AgCl (rock salt): finding the share of Ag replaced by Na that gives a target band gap

This section finds the share of Ag replaced by Na that gives AgCl (rock salt) a band gap of 4.989 eV, within 0.200 eV. All runs used PBE+D3(BJ) as implemented in CP2K 2026.2. Only 0, 25, 50 and 100 % are available as settings for the runs.

We started at 25 %. This gives 0.984 eV. The value falls short of the target. A second run at 0 % gives 0.811 eV. The step was in the wrong direction. A run at 50 %, on the other side, gives 1.239 eV. The value moved toward the target but did not reach it. The next run, at 100 %, gives 5.098 eV. With 5.098 eV at 100 %, the target is met after four runs. An interpolation between the runs places exactly 4.989 eV at about 98.6 %.